### Searching crystals of space group Pm-3m for a target Debye temperature

Here 10 crystals of space group Pm-3m are checked one at a time for a Debye temperature of 426.96 K, to within 10.00 K, using PBE in GPAW.

For reference, the table below gives the volume per atom of the candidates, taken from earlier calculations.

```json
[
  {"candidate": "Ti4C3N", "volume per atom (Å³)": 10.0},
  {"candidate": "Ba4Se3S", "volume per atom (Å³)": 36.3},
  {"candidate": "Sc3InB", "volume per atom (Å³)": 20.5},
  {"candidate": "Ta4C3N", "volume per atom (Å³)": 11.1},
  {"candidate": "Ge4TeS3", "volume per atom (Å³)": 22.0},
  {"candidate": "Na4ClF3", "volume per atom (Å³)": 16.1},
  {"candidate": "Al4As3P", "volume per atom (Å³)": 18.1},
  {"candidate": "SrPb3Te4", "volume per atom (Å³)": 36.0},
  {"candidate": "Na4BrF3", "volume per atom (Å³)": 17.7},
  {"candidate": "Na4Br3Cl", "volume per atom (Å³)": 26.4}
]
```

We can use a trend seen before in crystals of space group Pm-3m: a larger volume per atom mostly comes with a lower Debye temperature. It points to the next candidate. The first candidate is Na4Br3Cl. Its Debye temperature comes out at 224.32 K. The result is too low. We move to Na4BrF3, whose volume per atom is smaller at 17.7 Å³, and get 337.61 K. Drawing a straight line through the last two results, the target should lie near a volume per atom of 10.8 Å³. The closest remaining candidate is Ta4C3N (11.1 Å³), which gave 561.08 K. The linear estimate is a volume per atom of about 15.1 Å³. Na4ClF3, whose volume per atom is 16.1 Å³, comes nearest and gives 400.21 K. The window for the volume per atom is 11.1 Å³ to 16.1 Å³, based on the results so far and the rule guiding the search. Checked against the untried candidates, it comes up empty. The nearest value we found was 400.21 K, for Na4ClF3. The search ends without a match.